Crystals that contain aluminium selected by formation energy

Among 13 crystals that contain aluminium, one with a formation energy of −0.22 eV/atom within 0.03 eV/atom is sought. Candidates are calculated one after another using PET-OMat-S in UPET 0.3.1. Values of mean nearest-neighbour distance for the candidates, obtained in earlier calculations, are collected in the table below.

<table>
<tr><th>candidate</th><th>mean nearest-neighbour distance (Å)</th></tr>
<tr><td>BaAl4 (I4/mmm)</td><td>2.88</td></tr>
<tr><td>TiNbAl2Co4 (Pmm2)</td><td>2.50</td></tr>
<tr><td>TaNbAl12Mo2 (Pmmm)</td><td>2.70</td></tr>
<tr><td>Al5Sb4As (R3m)</td><td>2.63</td></tr>
<tr><td>TiAl2Pd3 (P-3m1)</td><td>2.68</td></tr>
<tr><td>Al3B2N5 (R3m)</td><td>1.70</td></tr>
<tr><td>Al6As5P (Cm)</td><td>2.44</td></tr>
<tr><td>TiNb5AlRu7 (Amm2)</td><td>2.66</td></tr>
<tr><td>ScAlInN3 (C2/c)</td><td>2.14</td></tr>
<tr><td>Al2Ni7Ge2 (P-6m2)</td><td>2.37</td></tr>
<tr><td>CaLiAlSb2 (Pmmm)</td><td>2.90</td></tr>
<tr><td>Al2Ni (P-3m1)</td><td>2.48</td></tr>
<tr><td>Al3NiRu2 (P-3m1)</td><td>2.54</td></tr>
</table>

In earlier work on crystals that contain aluminium, crystals with a larger mean nearest-neighbour distance were mostly found to have a higher formation energy. The search uses this tendency to select candidates. The first candidate is ScAlInN3, with a formation energy of −0.86 eV/atom. Since the result is too low, BaAl4 is chosen next for its larger mean nearest-neighbour distance (2.88 Å). Its calculation yields −0.24 eV/atom. The result matches the target of −0.22 eV/atom within the tolerance, so this is the crystal that was looked for.